# The transverse speed of sound of crystals that contain chlorine and the choice of one crystal to match a target

The exercise asked which of 10 crystals that contain chlorine had a transverse speed of sound of 1.256 km/s, within 0.030 km/s. The transverse speed of sound was calculated with PET-MAD-S 1.6 in UPET 0.3.1, one candidate at a time. For every candidate, the mean atomic mass had been known beforehand. The table below gave it.

| candidate | mean atomic mass (u) |
|---|---|
| CsRbCl2 (R-3m) | 72.3 |
| TlCl (Cmcm) | 119.9 |
| Cu4I3Cl (Cm) | 83.8 |
| Cs2YAgCl6 (P4/mmm) | 67.5 |
| Cs2LaAgCl6 (Fm-3m) | 72.5 |
| CsTlCl2 (P-3m1) | 102.0 |
| LiCuBrCl (P3m1) | 46.5 |
| CsRbSCl6 (P4/nmm) | 51.5 |
| Na2LiBr2Cl (P3m1) | 41.4 |
| Ca3SbCl3 (Pm-3m) | 49.8 |

Among crystals that contain chlorine, earlier results showed that the transverse speed of sound was mostly lower where the mean atomic mass was higher. The search followed this trend.

For the first candidate, Ca3SbCl3, the calculation gave 2.922 km/s.

The last value exceeded the target, so TlCl (Cmcm), with its higher mean atomic mass of 119.9 u, was calculated next, giving 1.043 km/s.

The value lay below the target, so the search moved to a lower mean atomic mass. For CsTlCl2, with 102.0 u, the calculation gave 1.208 km/s.

The last value fell short of the target, so Cu4I3Cl, with its lower mean atomic mass of 83.8 u, was calculated next, giving 1.603 km/s.

The search was closed after four runs. Based on what had been computed and on the rule that steered the choice of candidates, a mean atomic mass between 83.8 u and 102.0 u was expected for the wanted crystal. No untried candidate fell between those bounds. The result nearest to the goal was 1.208 km/s, obtained for CsTlCl2.